Here the goal is a minimum direct gap of 3.38 eV, to within 0.20 eV, among 12 crystals that contain oxygen. I did the calculations one by one with G0W0@r2SCAN in VASP 6.6.1. Before these calculations, the geometries had already been relaxed with HSE06.

I started from the mean atomic mass, which is known for all candidates:

<table>
<tr><th>candidate</th><th>structure</th><th>mean atomic mass (u)</th></tr>
<tr><td>Ca2PbO4</td><td>I4/mmm</td><td>50.19</td></tr>
<tr><td>Ta2O5</td><td>C2/c</td><td>63.13</td></tr>
<tr><td>MgGeO3</td><td>R-3</td><td>28.99</td></tr>
<tr><td>ZrO2</td><td>P2_1/c</td><td>41.07</td></tr>
<tr><td>CaCu2O2</td><td>I4_1/amd</td><td>39.83</td></tr>
<tr><td>Ga2O3</td><td>Pbcn</td><td>37.49</td></tr>
<tr><td>Na2InH4IO4</td><td>P4/nmm</td><td>29.64</td></tr>
<tr><td>BaCu2O2</td><td>I4_1/amd</td><td>59.28</td></tr>
<tr><td>Ta3NbO10</td><td>Cm</td><td>56.84</td></tr>
<tr><td>SnO2</td><td>Pa-3</td><td>50.24</td></tr>
<tr><td>Sr2HfTiO6</td><td>P4/mmm</td><td>49.76</td></tr>
<tr><td>Li8ZrSnO8</td><td>Amm2</td><td>21.86</td></tr>
</table>

Earlier results for crystals that contain oxygen suggest that the minimum direct gap is mostly smaller when the mean atomic mass is higher. That guided my choice. For Na2InH4IO4, my first candidate, the minimum direct gap is 5.73 eV. With the value too high, the next candidate is Sr2HfTiO6, with a higher mean atomic mass (49.76 u). It yields 4.07 eV. A straight line through the last two results puts the target at a mean atomic mass of about 58.12 u. Of the candidates left, BaCu2O2 comes nearest with 59.28 u, and it gives 2.02 eV. Fitting a straight line to the last two results, the target should be at a mean atomic mass of roughly 52.96 u. The closest remaining candidate is SnO2 (50.24 u), which gives 2.75 eV. The value is too low, so Ca2PbO4 is tried next for its lower mean atomic mass of 50.19 u. It gives 3.21 eV. So this is the crystal I was looking for.